### A screen of crystals that contain germanium for a chosen longitudinal speed of sound

Using UPET with PET-OMat-S, we go through 14 crystals that contain germanium, one at a time, to find a longitudinal speed of sound of 3.822 km/s within 0.100 km/s. Below, each candidate is listed with its mean atomic mass, which we already know.

| candidate | structure | mean atomic mass (u) |
|---|---|---|
| TiNiGe2 | Pmn2_1 | 62.95 |
| Si4Ge3SnPbC3 | Cm | 57.68 |
| Ge5SnN8 | I-4 | 42.42 |
| Ti2Pt2SiGe | R3m | 97.77 |
| Ta2Mo8Si3Ge3 | C2 | 89.48 |
| Co3PtSi2Ge2 | Pm | 71.66 |
| NiPd3SiGe3 | Pm | 77.99 |
| CoNi6IrSi4Ge4 | Pm | 62.89 |
| Ti3Co2PtSi2Ge | Amm2 | 65.04 |
| Zn2Ge2Sb3P | C2 | 84.03 |
| Co3Mo3Si2Ge2 | Pm | 66.61 |
| KGeI3 | cubic perovskite | 98.49 |
| Zr2SiGeS2 | P-4m2 | 57.88 |
| WSiGe | Cm | 94.85 |

We let earlier results for crystals that contain germanium guide the choice. In those, the ones with a higher mean atomic mass mostly have a lower longitudinal speed of sound.

We start with Zr2SiGeS2, whose longitudinal speed of sound comes out as 6.515 km/s.

We need to come down, so we try a higher mean atomic mass: KGeI3 at 98.49 u, which gives 3.024 km/s.

From a straight line through the last two points, the target should sit at a mean atomic mass of about 89.21 u. Ta2Mo8Si3Ge3, at 89.48 u, is the closest one left and gives 5.941 km/s.

A straight line through the last two results puts the target at a mean atomic mass of about 96.03 u. Of the crystals left, WSiGe comes nearest, at 94.85 u, and gives 5.853 km/s.

With the result above the target, the next choice is Ti2Pt2SiGe, which has a higher mean atomic mass of 97.77 u. Its result is 5.106 km/s.

After five runs, the search ends without a match. Judging by the results so far and the rule that guided the search, the crystal we want should have a mean atomic mass between 97.77 u and 98.49 u, but none of the untried candidates falls in that range. The closest result came from KGeI3, at 3.024 km/s.